Which of 15 crystals of space group Amm2 that contain carbon attains a mean nearest-neighbour distance of 1.97 Å, within a tolerance of 0.03 Å? Candidates are calculated in turn, at the PBE level in GPAW.

The candidates, together with their mean atomic mass, already known, are set out below.

```
candidate  mean atomic mass (u)
LuFeC2                       64
LiGe2C4                      29
TaMo2CN2                     69
YIrC2                        76
Ge5C3                        50
TaW2CN2                      98
LiSi2C4                      16
CsB2C6                       25
BaB2C6                       26
GeC7                         20
LiPb2C4                      67
TaNb4C4N                     61
LiSn2C4                      42
SiC7                         14
TaNb4C3N2                    62
```

For crystals of space group Amm2 that contain carbon, previous results indicate that the mean nearest-neighbour distance tends to be larger when the mean atomic mass is higher. This tendency informs which candidate is tried. Starting with GeC7, one obtains a mean nearest-neighbour distance of 1.60 Å. The next candidate, TaNb4C4N, has a higher mean atomic mass, namely 61 u, since the last result was too low. Its value is 2.25 Å. On a linear estimate from the last two results, the target corresponds to a mean atomic mass of roughly 43 u. The closest remaining candidate is LiSn2C4, at 42 u, which yields 1.80 Å. The two most recent results, taken as lying on a straight line, indicate a mean atomic mass of approximately 49 u. Ge5C3, with 50 u, is closest to this and yields 1.99 Å. The target of 1.97 Å is reached by Ge5C3, at 1.99 Å, after four runs in all.